Which strain along [111] under uniaxial stress gives InAs (zinc blende) the mean nearest-neighbour distance we want?

At which strain along [111] under uniaxial stress does the mean nearest-neighbour distance of InAs (zinc blende) reach 2.6770 Å, within 0.0020 Å? I answer this with PET-OMat-S calculations in UPET 0.3.1. Runs are available at -0.75, 0, +0.75 and +1.5 % and at no other setting.

I begin with -0.75 %, which yields 2.6716 Å. The value so far is too low. Since stretching a crystal usually moves its atoms apart, I know which side to search on, and I try +0.75 % next. It gives 2.6827 Å. A straight line through the last two runs reaches the target at about -0.02 %. The nearest setting available is 0 %, and it gives 2.6812 Å. I have to stop without a setting that fits. -0.75 % and 0 % sit next to each other and bracket 2.6770 Å, but each result is outside the tolerance. Of the two, 0 % comes closest at 2.6812 Å. On a straight line between them, the target would be met at about -0.33 %.

I summarize the runs described so far in this table, keeping the order in which they were done.

\begin{tabular}{lr}
\hline
strain (\%) & mean nearest-neighbour distance (Å) \\
\hline
-0.75 & 2.6716 \\
0.75 & 2.6827 \\
0 & 2.6812 \\
\hline
\end{tabular}